You wanted to know which of the 10 crystals that contain tin has a band gap of 0.924 eV, within 0.060 eV. Since the band gap has to be calculated for one candidate at a time, I ran them one after another with LDA (VWN) in FLEUR. The crystal structures themselves had been relaxed beforehand with HSE06. Below is a table of the candidates with their mean atomic mass, known in advance.

| candidate | mean atomic mass (u) |
|---|---|
| Cd2SnO4 (Pbam) | 58.22 |
| Mg2SiSnAs4 (I-4) | 61.89 |
| SnS (Pnma) | 75.38 |
| SnO2 (Fd-3m) | 50.24 |
| SrSnO3 (Imma) | 50.87 |
| MgSnAs2 (I-42d) | 73.21 |
| SiSn (P6_3mc) | 73.40 |
| SnPb6Te7 (R-3m) | 161.08 |
| SrSnO3 (cubic perovskite) | 50.87 |
| SnO2 (rutile) | 50.24 |

In earlier results for crystals that contain tin, the ones with a higher mean atomic mass mostly have a smaller band gap, so I picked candidates with that in mind.

My first choice was SnO2 (Fd-3m), and its band gap turned out to be 1.913 eV.

Since the result was above the target, I moved to SiSn, with a higher mean atomic mass of 73.40 u, and got 0.257 eV.

On a straight line through the previous two points the target falls at a mean atomic mass of about 64.07 u. Taking the nearest candidate left, Mg2SiSnAs4 (61.89 u), gave 0.927 eV.

That makes this crystal the one being looked for, and the search stops here.